The transverse strain of Co3Si (P6_3/mmc) is to be brought to -0.4 %, with a tolerance of 0.1 %, by varying the strain along [1-100] under uniaxial stress. All values are obtained from HSE06 calculations in the unnamed code. Calculations can be carried out at the following settings only: -3, -1.5, +1.5 and +3 %.

The search is begun at -1.5 %, where 0.4 % is found.

It is known that a crystal that is stretched in one direction usually shrinks across it. With the current value too high, the setting is therefore moved to +3 %, and -0.7 % is obtained.

A straight line through the last two runs reaches the target at about +1.8 %. The nearest available setting is +1.5 %, which gives -0.4 %.

This value is accepted, as it lies within the tolerance of the target.